Question: at which biaxial strain in the (001) plane does the density of Pt5Se4 (P2_1/c) come to 12.52 g/cm³, within 0.03 g/cm³? I answer it with GFN1-xTB calculations in tblite. I can only run the calculation at -4.5, -3, -1.5 and 0 %.

Starting point 0 %. Result: 12.16 g/cm³. Current result: too low. Because stretching a crystal usually lowers its density, the next setting is -3 %. It gives 12.51 g/cm³. That meets the target of 12.52 g/cm³, and I end the search.